Share of Co replaced by Ru and the lattice parameter a of CoSi2 (fluorite)

For CoSi2 (fluorite), the share of Co replaced by Ru is sought that gives a lattice parameter a of 5.538 Å to within 0.020 Å. Each setting is evaluated with PBEsol in VASP 6.6.1. Calculations are available only at 0, 25, 75 and 100 %, so the question can be answered only for these settings.

The search begins at 0 %, where the result is 5.312 Å. Because the opening run at the extreme end of the range already produced a value below the target, the search could move in one direction only. At 25 % the result was 5.394 Å.

According to a linear estimate from the last two runs, the target lies at about 69 %. A run at the nearest available setting, 75 %, gives 5.549 Å. This lies within the tolerance, and the search ends.